Using PBE in the unnamed plane-wave code, we look for a crystal with a volume per atom of 24.30 Å³, within 0.70 Å³, among 14 crystals of four elements. The candidates are calculated one by one. Each candidate comes with a known mean atomic mass, shown in this table.

\begin{tabular}{lrr}
\hline
candidate & structure & mean atomic mass (u) \\
\hline
HfIn4SiO6 & P1 & 63.5 \\
ZrAl3B3N & P4/mmm & 27.3 \\
Sc2GaSbAs2 & P6/mmm & 71.9 \\
Ba2CeSnO6 & Fm-3m & 62.9 \\
AlZnInO4 & R3m & 38.7 \\
Cs2Mo2PbO8 & R-3m & 61.0 \\
Li3YPdIr3 & P4mm & 99.1 \\
YZnC2N2 & C2/m & 34.4 \\
SrMgTa3Sb & P-6m2 & 129.4 \\
RbAg2SnSe4 & I-42m & 92.0 \\
NaHf3NbBi3 & R-3m & 159.8 \\
GaBi2Sb3S & P-62m & 126.4 \\
ZrAl3B3N & Pmm2 & 27.3 \\
ZnCd2Se2S & R3m & 80.0 \\
\hline
\end{tabular}

We pick candidates with one trend in mind. In earlier results for crystals of four elements, a higher mean atomic mass mostly came with a larger volume per atom. The first candidate is Ba2CeSnO6, and its volume per atom comes out as 16.16 Å³. The result is below the target. We therefore pick a crystal with a higher mean atomic mass, Li3YPdIr3 (99.1 u), and get 17.03 Å³. We need a higher result, which points to a higher mean atomic mass. SrMgTa3Sb, with 129.4 u, gives 23.34 Å³. Since we are below the target, we move to a higher mean atomic mass and try NaHf3NbBi3, with a mean atomic mass of 159.8 u. This gives 23.85 Å³. We are within the tolerance now, so the search stops here with this crystal after four runs.